Here the search is over 13 crystals that contain manganese for a formation energy of -2.3715 eV/atom, allowing 0.1000 eV/atom. The calculations are done one at a time with r2SCAN in VASP. The mean nearest-neighbour distance values below come from earlier calculations, one for each candidate.

| candidate | mean nearest-neighbour distance (Å) |
|---|---|
| MnSiO3 (R-3) | 1.831 |
| Sr3Mn2O8 (R-3m) | 1.871 |
| SrMnNiAs2 (I-4m2) | 2.604 |
| VMnO3 (R3c) | 1.934 |
| Mn2Sb (P4/nmm) | 2.789 |
| MnCo3Ni (R3m) | 2.483 |
| MnAl2 (P4/mmm) | 2.521 |
| Mn2CrO4 (C2/c) | 1.949 |
| MnNF (Pmn2_1) | 1.894 |
| MnPtGe (P4_2/mmc) | 2.595 |
| Li7Mn4RhO12 (C2) | 1.962 |
| MnFeNi9Pt (Amm2) | 2.482 |
| MnGa2 (P4/mmm) | 2.526 |

Earlier results show that, for crystals that contain manganese, those with a larger mean nearest-neighbour distance mostly have a higher formation energy. The choice of candidates follows this.

1. For the first calculation I took MnFeNi9Pt. The result is -0.1262 eV/atom.
2. Too high, so the next choice is MnSiO3, whose mean nearest-neighbour distance is smaller at 1.831 Å. The result is -2.5433 eV/atom.
3. A straight line through the last two results puts the target at a mean nearest-neighbour distance of about 1.877 Å. Of the remaining candidates, Sr3Mn2O8 is closest, at 1.871 Å, and it gives -2.5622 eV/atom.
4. With Sr3Mn2O8 the value went the wrong way, contrary to the expected trend. The mean nearest-neighbour distance clearly does not determine everything. Since the result is too low, I moved to a crystal with a larger mean nearest-neighbour distance, namely VMnO3 (1.934 Å), which gives -2.4014 eV/atom.

That is within tolerance, so this crystal is the answer to the search.